**Locating a target elastic constant C13 for InN (wurtzite) by scanning the biaxial strain in the (0001) plane**

Using Quantum ESPRESSO 7.5 at the PBEsol level, we search for the biaxial strain in the (0001) plane that brings the elastic constant C13 of InN (wurtzite) to 82.6 GPa within 0.8 GPa. The accessible settings are limited to 0, +1.2, +2.4 and +3.6 %.

Starting from 0 %, the result is 89.0 GPa. Starting from the outermost setting produced a result that was too high. This leaves one side of the range, and +2.4 % is tried next, giving 77.8 GPa. A straight line through the last two runs reaches the target near +1.4 %. The nearest available setting, +1.2 %, gives 83.1 GPa. Since this matches the target of 82.6 GPa within the tolerance, no further runs are needed.